Steering the maximum atomic spin moment of MnSe (NiAs type) with the biaxial strain in the (11-20) plane

This search looks for the biaxial strain in the (11-20) plane that gives MnSe (NiAs type) a maximum atomic spin moment of 3.77 μB, within 0.01 μB. Each run is a calculation with PBE in FLEUR MaX-R8.1. The geometries used here were relaxed in advance with PBEsol. Runs were possible at a fixed set of values, namely 0, +1.2, +2.4 and +3.6 %.

We start at +1.2 %. The result is 3.71 μB.

Too low, then. One point alone does not reveal the direction, so the next run is at +3.6 %. It returns 3.82 μB.

A straight line through the last two runs reaches the target at about +2.5 %. The nearest available setting is +2.4 %, which gives 3.77 μB.

This result is close enough to the target of 3.77 μB. The search is over after three runs.